**Pressure and the lattice parameter c of MoSe2 (P6_3/mmc)**

The task is to find the pressure at which the lattice parameter c of MoSe2 (P6_3/mmc) reaches 12.39 Å, within 0.04 Å. PET-MAD-S 1.6+D3(BJ) calculations in UPET 0.3.1 provide the answer. We can run calculations only at 0, 1, 2 and 4 GPa.

Starting at 0 GPa, the result is 13.15 Å.
The current result is too high, and pressure usually shortens the lattice parameters. The search therefore tries 2 GPa next and obtains 12.66 Å.
The linear estimate from the last two runs puts the target near 3.1 GPa. We run the closest setting, 4 GPa, and get 12.40 Å.
This is close enough to 12.39 Å to meet the tolerance, so no further runs follow.